This search looks through 9 crystals that contain germanium for a formation energy of −0.17 eV/atom, within 0.02 eV/atom. I ran LDA calculations in GPAW for one candidate after another. Earlier calculations provide the volume per atom for all candidates. I list them here.

```
candidate,structure,volume per atom (Å³)
InCuGe,half-Heusler,18.794
Si6GeC5,P3m1,11.539
TiGe,zinc blende,23.038
MgGeO3,P4mm,10.977
ZnGeN2,R3m,11.154
Mo6Si2Ge,P-62m,14.310
RuMoSi3Ge,P4mm,13.283
W2Si3Ge,Aem2,13.531
Si5GeSn2,Pm,23.067
```

Earlier results for crystals that contain germanium link the two properties: a larger volume per atom mostly means a higher formation energy. I pick the candidate accordingly.

I began with Si6GeC5, whose formation energy I calculated as −0.05 eV/atom.

Since the value exceeds the target, I took MgGeO3, whose volume per atom is smaller at 10.977 Å³. The result was −2.18 eV/atom.

The result is below the target. Next came ZnGeN2, with a larger volume per atom of 11.154 Å³, which gave −0.31 eV/atom.

The search closes without a match. Judging by the guiding rule and what I have computed so far, the volume per atom of the wanted crystal should be between 11.154 Å³ and 11.539 Å³. Among the candidates I have not yet tried, none lies in this window. The nearest value I obtained was Si6GeC5's, at −0.05 eV/atom.